Using GPAW 26.7.0 with r2SCAN, the formation energy is calculated for one of 11 crystals that contain strontium after another, until one comes within 0.080 eV/atom of −1.909 eV/atom. For each candidate, the volume per atom is known from earlier calculations:

```
candidate           volume per atom (Å³)
Sr5Pb3 (I4/mmm)                   36.492
Sr3SiO (Pm-3m)                    25.658
SrCaNi8Sn4 (I422)                 16.610
Sr2CuO4 (I4/mmm)                  13.073
SrGaSiH (P3m1)                    18.910
BaSrCu4O4 (I-4m2)                 15.698
Ba3Sr5 (I4/mmm)                   60.281
SrSnP (P4/nmm)                    28.702
BaSrPb2O6 (P4/mmm)                15.424
Cs3Sr (Cu3Au type)                97.802
SrNi2BiP (I4mm)                   20.310
```

As a guide, earlier results show that crystals that contain strontium with a larger volume per atom mostly have a higher formation energy.

A first calculation for Sr5Pb3 yields a formation energy of −0.456 eV/atom. To bring the value down, a crystal with a smaller volume per atom is needed. Sr2CuO4, with a volume per atom of 13.073 Å³, gives −1.987 eV/atom. This is the crystal that was being looked for, so the search ends here.